**Looking among crystals of three elements for a given Young's modulus**

I go through 11 crystals of three elements one by one, calculating the Young's modulus with PBE in the unnamed code, until one is within 10 GPa of 207 GPa.

I collect the volume per atom of each candidate from earlier calculations in the table below.

```
candidate  structure  volume per atom (Å³)
Sr4Hf3O10     I4/mmm                  14.8
CdHgS2        Pmn2_1                  26.4
Ti3InN4        Pm-3m                  10.5
Ga6P5N          P31m                  19.0
Pd2BiAs        P-6m2                  20.6
TiSi5C6         P3m1                  10.9
HgPd3C         Pm-3m                  14.8
ScAlN2            C2                  10.1
LaLu3S4        Pm-3m                  21.2
Si5GeSn2          Cm                  24.3
Nb3CN2          C2/m                  11.0
```

I go by a trend from earlier results for crystals of three elements: the ones with a larger volume per atom mostly have a lower Young's modulus.

For ScAlN2, the first candidate, the Young's modulus is 369 GPa.

Above target, so I go to Ga6P5N, with a larger volume per atom of 19.0 Å³, and get 136 GPa.

Since the value is too low, I pick Sr4Hf3O10, whose volume per atom is smaller at 14.8 Å³. Result: 207 GPa.

This is the crystal I was looking for, and the search ends after three runs.